Searching crystals that contain selenium for one with the wanted band gap

Here is how I searched 11 crystals that contain selenium for a band gap of 2.018 eV, to within 0.100 eV. Each candidate was calculated separately with HSE06+D3(BJ) in VASP. The crystal structures I started from were relaxed with PBEsol. For guidance I used the known mean atomic mass of each candidate, given in this table.

```
candidate     structure  mean atomic mass (u)
BeSe        zinc blende                  44.0
Hg4Te3Se           P3m1                 158.0
ZnCdSe2            P3m1                  83.9
MgZn3SeS3            Cm                  49.4
MgCdHg3Se5         Imm2                 113.3
Cd4Te3Se           P3m1                 113.9
BeCdSeS            P3m1                  58.1
Zn4Te3Se           P3m1                  90.4
Zn2SeS             P3m1                  60.4
Li8Se3O           Pm-3m                  25.7
CdHgSeS            P3m1                 106.0
```

Among crystals that contain selenium, a higher mean atomic mass has mostly gone with a smaller band gap in earlier results. I let that steer which candidate to try.

1. For Hg4Te3Se, my first calculation, I got 0.000 eV.
2. That was too low. I tried Zn4Te3Se next, with a mean atomic mass of 90.4 u, which is lower, and found 1.647 eV.
3. Joining the last two results with a straight line, I expected the target at a mean atomic mass of roughly 75.2 u. So I took ZnCdSe2 (83.9 u) and got 1.800 eV.
4. Too low. Next I took BeCdSeS, whose mean atomic mass is lower (58.1 u), and got 2.045 eV.

That makes this the crystal I was after, matching 2.018 eV closely enough.